**Solution: choosing the biaxial strain in the (0001) plane that gives Si4Ge5Sn (R3m) its wanted in-plane stress**

Sought is the biaxial strain in the (0001) plane that brings the in-plane stress of Si4Ge5Sn (R3m) to -1.2 GPa, to within 0.3 GPa, as calculated with MACE-MPA-0 in MACE. The setting must be one of -2, -1, +1 and +2 %, as no other runs are possible.

Run one is made at -2 % and gives -2.9 GPa. Here the value is too low. It is known that more stretching needs more tensile stress, so -1 % is chosen next. The run gives -1.4 GPa. That result is close enough to the target of -1.2 GPa, and the search stops after two runs.